### Finding a crystal with a target formation energy among crystals that contain molybdenum

Out of 11 crystals that contain molybdenum, which has a formation energy of -0.093 eV/atom, within 0.020 eV/atom? I computed candidates one after another with MACE-MPA-0 in MACE 0.3.16. Previous calculations provide the volume per atom for each candidate, listed below.

<table>
<tr><th>candidate</th><th>volume per atom (Å³)</th></tr>
<tr><td>TaMo3 (P4/mmm)</td><td>16.30</td></tr>
<tr><td>PtMo (Pmma)</td><td>15.20</td></tr>
<tr><td>NiMo6Se8 (R-3)</td><td>20.28</td></tr>
<tr><td>Ta2Mo3 (C2/m)</td><td>16.69</td></tr>
<tr><td>TiCo3Rh3Mo (P-4m2)</td><td>13.21</td></tr>
<tr><td>TaW2MoN4 (P-3m1)</td><td>10.24</td></tr>
<tr><td>ZrW2MoN2 (Amm2)</td><td>13.35</td></tr>
<tr><td>Nb2W3Mo2 (C2/m)</td><td>16.50</td></tr>
<tr><td>ZrMoSiN (R3m)</td><td>14.35</td></tr>
<tr><td>FeMoP (Pnma)</td><td>12.01</td></tr>
<tr><td>TaNb2MoP4 (P-6m2)</td><td>15.17</td></tr>
</table>

The choice uses a trend from earlier results for crystals that contain molybdenum: where the volume per atom is larger, the formation energy is mostly higher too.

First up: PtMo, giving -0.333 eV/atom. As the value fell short of the target, Ta2Mo3, whose volume per atom is larger at 16.69 Å³, was calculated next and gave -0.107 eV/atom. That is the one, so no further candidates need to be checked.